## Target effective electron mass of CrPO4 (Cmcm): search over the biaxial strain in the (001) plane

At which biaxial strain in the (001) plane does CrPO4 (Cmcm) reach an effective electron mass of 1.30 mₑ, within 0.01 mₑ? This is answered with r2SCAN calculations in VASP. Only the settings -3, -1.5, 0, +1.5 and +3 % are available for calculation.

A first calculation at +3 % gives 1.28 mₑ. At the starting setting, which lies at one end of the range, the value came out too low. All remaining candidates lie on one side of this setting. Of these, +1.5 % was run next. Its result is 1.30 mₑ. The deviation from 1.30 mₑ is within the tolerance. In total, the search took two runs.